### Tuning the band gap of LaTaO4 (Cmc2_1) by biaxial strain in the (001) plane

To establish the biaxial strain in the (001) plane at which the band gap of LaTaO4 (Cmc2_1) equaled 3.25 eV to within 0.01 eV, a series of PBE calculations was run in SIESTA 5.4.2. Only the settings -3.6, -2.4, -1.2 and 0 % were available for the calculations.

We started at -2.4 % and obtained 3.51 eV. The first value was too high. To find the direction of change, a run at -3.6 % was added, yielding 3.53 eV. Reversing the direction of the last step, a run at 0 % gave 3.25 eV. This value fell within the tolerance, so the search was concluded after three runs.